## Ga3AlN4 (P3m1): the biaxial strain in the (10-10) plane needed for a wanted density

At which biaxial strain in the (10-10) plane does the density of Ga3AlN4 (P3m1) reach 5.46 g/cm³, within 0.02 g/cm³? I answer this with PET-OMat-S calculations in UPET. I can run calculations only at the following settings: -2.4, -1.2, 0, +1.2 and +2.4 %.

Run one, at 0 %: 5.29 g/cm³. Result so far: too low. It is known that stretching a crystal usually lowers its density, which points to -1.2 %. That run gives 5.38 g/cm³. A linear estimate from the two latest runs gives about -2.3 %. The closest setting I can use is -2.4 %. It gives 5.47 g/cm³. The value is close enough to 5.46 g/cm³, so I end the search after three runs.

Table of runs, in order of execution:

| strain (%) | density (g/cm³) |
|---|---|
| 0 | 5.29 |
| -1.2 | 5.38 |
| -2.4 | 5.47 |